Screening crystals that contain zinc by band gap

Among 13 crystals that contain zinc, which one reaches a band gap of 2.732 eV, within 0.100 eV? Calculations with LDA in GPAW go through them one at a time. Before these calculations, the crystal structures were relaxed with PBEsol.

Already known for all candidates is the mean atomic mass, listed below.

```
candidate     structure  mean atomic mass (u)
ZnBeHgTe3          P3m1                   110
ZnCd4Te5             Cm                   115
MgZnSe2              Cm                    62
ZnCdGeSnO6           R3                    47
MgZnSi2O6            Cm                    24
ZnSiO3             C2/m                    28
Zn2Ge       cubic Laves                    68
Sc2ZnSe4         spinel                    67
ZnCo2S4          spinel                    44
MnZnGe           P4/nmm                    64
MgZn2Cd3O6         P3m1                    49
ZnHgS2              R3m                    83
ZnO           rock salt                    41
```

In earlier results for crystals that contain zinc, a smaller band gap mostly came with a higher mean atomic mass, so the mean atomic mass serves as a guide.

We start with MgZnSi2O6. Its band gap comes out at 3.489 eV.

Above target. Next is ZnCo2S4, chosen for its higher mean atomic mass (44 u), and it gives 0.475 eV.

The last two results, taken on a straight line, suggest a mean atomic mass of roughly 29 u. Nearest to that among the rest is ZnSiO3 (28 u), giving 2.775 eV.

That matches 2.732 eV closely enough, so this crystal is the one.